We ask at which biaxial strain in the (0001) plane the mean nearest-neighbour distance of BaRuO3 (P6_3/mmc) reaches 2.1686 Å, within 0.0010 Å, and answer this with calculations using PBEsol in the unnamed code. Runs are available at 0, +1, +2 and +3 % and at no other settings.

At +3 %, the first calculation yields 2.1745 Å.

The search now has a value that is too high. Because stretching a crystal usually moves its atoms apart, it turns to +2 %, and this run produces 2.1684 Å.

The value now falls within the tolerance, which ends the search after two runs.